Search over pressure for a wanted lattice parameter a of ReWO6 (P4/mmm)

This workflow looks for the pressure that brings the lattice parameter a of ReWO6 (P4/mmm) to 5.312 Å, allowing a deviation of 0.003 Å, and answers the question with vdW-DF-cx calculations in SIESTA 5.4.2. Calculations are limited to a fixed set of settings, namely 0, 3, 6 and 9 GPa.

At 0 GPa, the starting point, the result is 5.350 Å. The latest result is too high. The next setting is taken from the side indicated by the fact that pressure usually shortens the lattice parameters, so the search proceeds to 3 GPa, where the value is 5.330 Å. A straight line through the last two runs reaches the target at about 5.7 GPa. The nearest available setting is 6 GPa, which gives 5.310 Å. The value is close enough to the target, and the workflow ends the search at this point.